At which pressure does the minimum direct gap of NbCl3O (P4_2/mnm) reach 2.758 eV, within 0.005 eV? We answer this with r2SCAN+D3(BJ) calculations in VASP. The workflow accepts only 0, 1.5, 3 and 4.5 GPa as settings, so the answer has to come from this list.

We begin with 1.5 GPa, which gives 2.815 eV. This is too high, and one run does not show which way to go, so we try 3 GPa next. It gives 2.787 eV.

The linear estimate from the last two runs points to about 4.6 GPa, so we run the nearest setting, 4.5 GPa, and get 2.759 eV. This meets the target of 2.758 eV within the tolerance, which ends the search after three runs.

For reference, the next table shows each run from this page in the order in which it was made.

| pressure (GPa) | minimum direct gap (eV) |
|---|---|
| 1.5 | 2.815 |
| 3 | 2.787 |
| 4.5 | 2.759 |